The Young's modulus of crystals that contain nitrogen: finding a suitable crystal

Our task is to find, among 8 crystals that contain nitrogen, a crystal whose Young's modulus equals 333 GPa within 10 GPa. Calculations with MACE-MPA-0 in MACE are carried out for one candidate at a time.

Earlier work has established the volume per atom of all candidates. The values are as follows.

```
candidate  structure  volume per atom (Å³)
B6As2PN3        P31m                  9.67
AlIn3As3N       P3m1                 24.08
Sc5GaN6        P-3m1                 11.17
YScAlN3         P2/m                 11.61
Zr2Hf3N5      I4/mmm                 11.90
Lu5YAl2N2     I4/mmm                 20.30
CrMo3C2N2      P-3m1                  9.66
Ti4VCN4         Immm                  9.43
```

The choice is guided by a tendency seen in earlier results for crystals that contain nitrogen: a larger volume per atom mostly goes with a lower Young's modulus.

Starting with YScAlN3, we obtain 274 GPa. Too low a value calls for a smaller volume per atom. The next candidate is Ti4VCN4, at 9.43 Å³, and it yields 459 GPa. Assuming a straight-line relation between the last two results, we arrive at a volume per atom of about 10.91 Å³. Taking Sc5GaN6, at 11.17 Å³ the nearest remaining, we find 334 GPa. The value is within the tolerance of the target, and this crystal is the one sought.